The density of ZrTiZn2O6 (C2/m) depends on the biaxial strain in the (001) plane. Runs with rigid-ion Morse in LAMMPS 22 Jul 2025 are used to find where it comes to 4.83 g/cm³, within 0.01 g/cm³. Runs can only be done at -2, -1, 0, +1 and +2 %. Nothing in between is available.

Starting at −1 %, the calculation returns 4.94 g/cm³. So far the result is too high. It is known that stretching a crystal usually lowers its density. This points to +1 % as the next setting, and it gives 4.83 g/cm³. This lies within the tolerance, and the search ends.